Adjustment of pressure toward a set density for LuYSi2O7 (C2)

The target was a density of 5.17 g/cm³ for LuYSi2O7 (C2), within 0.01 g/cm³, reached by varying the pressure. The calculations used PBEsol in VASP 6.6.1. Runs were possible only at 0, 1.5, 3, 4.5 and 6 GPa.

At 0 GPa, the first run gave 5.12 g/cm³. The last value came out too low. As pressure raises the density, the appropriate side was clear, and 1.5 GPa produced 5.17 g/cm³. As this lay within the tolerance, the search stopped here, having used two runs.